The question is which of 12 crystals of space group R3m has a minimum direct gap of 0.924 eV, within 0.070 eV. The minimum direct gap is calculated for one candidate at a time with rev-vdW-DF2 in CP2K. These calculations start from structures relaxed with PBEsol. For each candidate, the mean atomic mass is known in advance:

```
candidate	mean atomic mass (u)
MgPb3Te2Se2	132
Sc2AlGa2N5	33
ZrSi2N4	29
ZrHf2N4	72
Cs2GeSnI6	122
Zn5Cd2Te6S	96
Ge4Sn3Te3Se4	96
Si9Ge	33
Al3InSb3As	79
CaScTlN2	63
Mg2Zn5Te6S	84
Zn3Hg2S5	76
```

Earlier results for crystals of space group R3m show a trend. Those with a higher mean atomic mass mostly have a smaller minimum direct gap. This guides the choice of candidate. The calculation for ZrSi2N4 comes first. Its minimum direct gap is 2.215 eV. This is above the target. The next candidate should have a higher mean atomic mass. The choice is Zn5Cd2Te6S (96 u), which gives 0.192 eV. The last two results, joined by a straight line, suggest a mean atomic mass of about 72 u. Among those left, ZrHf2N4 (72 u) is closest, and it gives 0.941 eV. This result meets the target of 0.924 eV. The search ends with this crystal.